Selection of crystals that contain lead by minimum direct gap

Which of 10 crystals that contain lead has a minimum direct gap of 1.89 eV, within 0.10 eV? The minimum direct gap is calculated for one candidate at a time with PBE in GPAW 26.7.0. Structures had previously been relaxed with LDA.

The mean atomic mass of each candidate is already known:

| candidate | structure | mean atomic mass (u) |
|---|---|---|
| CdPbS2 | P3m1 | 95.93 |
| BaZr2PbO6 | Pm | 62.30 |
| CdPbTeSe | P3m1 | 131.55 |
| HgPbS2 | R3m | 117.98 |
| BaHf2PbO6 | P4/mmm | 79.75 |
| Ba2ZrPbO6 | P4/mmm | 66.91 |
| ZnPbTeSe | P3m1 | 119.79 |
| HgPbTeSe | P3m1 | 153.59 |
| HfTiPb2O6 | Pmm2 | 73.68 |
| CsPbBr3 | Amm2 | 115.96 |

Among crystals that contain lead, a higher mean atomic mass has mostly gone with a smaller minimum direct gap in earlier results. The choice of candidates follows this rule. Starting with HfTiPb2O6, the result is 2.32 eV. Too high, so the search turns to a higher mean atomic mass, choosing BaHf2PbO6 (79.75 u), which gives 3.76 eV. The result for BaHf2PbO6 moved away from the target, against the rule of thumb, so mean atomic mass is not the only factor. To lower the result, CdPbTeSe, with a higher mean atomic mass of 131.55 u, is calculated next: 1.14 eV. A straight line through the last two results puts the target at a mean atomic mass of about 116.72 u. Of those left, CsPbBr3 comes nearest (115.96 u) and gives 1.53 eV. From the last two results, a linear estimate gives a mean atomic mass of about 101.57 u. The closest candidate left is CdPbS2 (95.93 u), which gives 1.83 eV. This crystal is therefore the one sought, and the search ends.